Using PET-OMAD-S in UPET, we calculate the heat capacity at 300 K of 11 crystals of space group P6/mmm one after the other until one of them comes within 0.3 J/(K·mol of atoms) of 24.7 J/(K·mol of atoms). For every candidate we already know the mean atomic mass, as listed below.

\begin{tabular}{lr}
\hline
candidate & mean atomic mass (u) \\
\hline
Y3ZrB8 & 37.0 \\
BaPd5 & 111.6 \\
Mg3TiB8 & 17.3 \\
NbB2 & 38.2 \\
Hf3TaB8 & 66.9 \\
AlB2 & 16.2 \\
Hf3AlB8 & 54.1 \\
VB2 & 24.2 \\
YCu5 & 67.8 \\
HfTi3B8 & 34.0 \\
TaB2 & 67.5 \\
\hline
\end{tabular}

Among crystals of space group P6/mmm, a higher mean atomic mass mostly goes with a higher heat capacity at 300 K, according to earlier results. This guided which candidate to try next.

For HfTi3B8, the first candidate, the calculated heat capacity at 300 K is 15.4 J/(K·mol of atoms). To bring the value up, we take BaPd5, which has a higher mean atomic mass (111.6 u). This gives 24.6 J/(K·mol of atoms). This crystal is the one the search was after. Finding it took two runs in total.